## Dependence of the transverse strain of VSnSeS3 (P2_1/m) on the strain along [001] under uniaxial stress

This section describes how I searched for the strain along [001] under uniaxial stress at which the transverse strain of VSnSeS3 (P2_1/m) equals 0.25 % within 0.03 %, with calculations at the PBE+D3(BJ) level in the unnamed plane-wave code. Only -1.5, -0.75, +0.75 and +1.5 % can be used as settings.

At -0.75 %, the first calculation yields 0.13 %. I found the value to be too low. As a crystal that is stretched in one direction usually shrinks across it, the next setting to try was -1.5 %, and it gave 0.26 %.

This is within the tolerance of the target, so I stopped the search here. Interpolated between the calculated points, the setting for exactly 0.25 % is roughly -1.442 %.